This search concerns 13 crystals of space group Cmmm, of which one with a net spin moment per atom within 0.050 μB of 0.315 μB is to be found. Each candidate is evaluated separately in Quantum ESPRESSO 7.5 with PBE. Earlier calculations provide the density of states near the Fermi level for every candidate, as shown below.

| candidate | DOS within 0.2 eV of the Fermi level (states/eV per atom) |
|---|---|
| TaRuO4 | 0.5 |
| CoNi2Cu | 1.3 |
| MnPtO4 | 0.3 |
| VCrS2O2 | 0.4 |
| Al2CoCuRu2 | 0.8 |
| NbVS4 | 0.7 |
| Fe7Co | 0.9 |
| TiCrO4 | 0.3 |
| MnCrO4 | 0.3 |
| FeCoNi2 | 0.8 |
| NbRuO4 | 0.6 |
| FeNiPdPt | 1.0 |
| FeNiCl4 | 0.8 |

The choice of candidates is guided by earlier results for crystals of space group Cmmm, in which a higher density of states near the Fermi level mostly goes with a larger net spin moment per atom.

The search begins with TaRuO4, giving 0.165 μB.

As the last result is too low, NbRuO4, with a higher density of states near the Fermi level (0.6 states/eV per atom), was calculated next and gave 0.173 μB.

To bring the value up, the next pick had a higher density of states near the Fermi level. It was NbVS4, whose density of states near the Fermi level was 0.7 states/eV per atom, and the result was 0.173 μB.

Being below the target, the result points to a higher density of states near the Fermi level. For Al2CoCuRu2 (density of states near the Fermi level 0.8 states/eV per atom), the calculation gave 0.266 μB.

With this result inside the tolerance, the search among the crystals was concluded after four runs.